**Reaching a target volume per atom in TaMn6Al3As3 (P-6m2) by varying the biaxial strain in the (0001) plane**

Which biaxial strain in the (0001) plane gives TaMn6Al3As3 (P-6m2) a volume per atom of 13.22 Å³, within 0.04 Å³? We find out by calculation with PBEsol in VASP 6.6.1. Only the settings -3.6, -2.4, -1.2 and 0 % are open to us.

The starting point is 0 %. There the value is 13.50 Å³. So far the value is too high. We know that stretching a crystal usually gives it more volume. The search therefore moves to -1.2 %. The result is 13.22 Å³. So -1.2 % is the answer: it gives 13.22 Å³. The search used two runs.